# Candidates among crystals of space group R3m for a chosen minimum direct gap

This entry records a search among 8 crystals of space group R3m for one with a minimum direct gap of 4.84 eV, within 0.07 eV. Candidates are calculated one after another with HSE06, using the unnamed code. The table below gives the known mean atomic mass of every candidate.

| candidate | mean atomic mass (u) |
|---|---|
| ZnAl4As4Se | 55.2 |
| AlGaIn2N4 | 47.8 |
| ScInSe2 | 79.4 |
| AlGaIn2As4 | 78.3 |
| Al2In3P5 | 55.3 |
| KNbO3 | 36.0 |
| AlGaIn2P4 | 56.3 |
| AlGaIn2Sb4 | 101.7 |

Earlier results for crystals of space group R3m show that those with a higher mean atomic mass mostly have a smaller minimum direct gap, which guides the choice of candidate. ScInSe2 is tried first and gives 1.86 eV. Too low, so KNbO3 is chosen next for its lower mean atomic mass of 36.0 u. Its result is 4.88 eV. This is the crystal being sought, so the search ends here.